Finding the share of In replaced by Ga that gives InSb (zinc blende) a target mean nearest-neighbour distance

The target here is a mean nearest-neighbour distance of 2.74 Å for InSb (zinc blende), accepted within 0.01 Å. Runs at different values of the share of In replaced by Ga are calculated with r2SCAN in VASP 6.6.1 until one meets it. The set of settings for which runs can be carried out is fixed to 0, 25, 50, 75 and 100 %.

The search starts at 75 %, where the result is 2.69 Å. This is below the target, and a single run does not show which way to move, so a second run is made at 100 %. It gives 2.66 Å. The last two results define a straight line that reaches the target at about 33 %. Since the closest setting available is 25 %, the next run uses it and gives 2.74 Å. The search is complete after three runs, because this value is within the tolerance.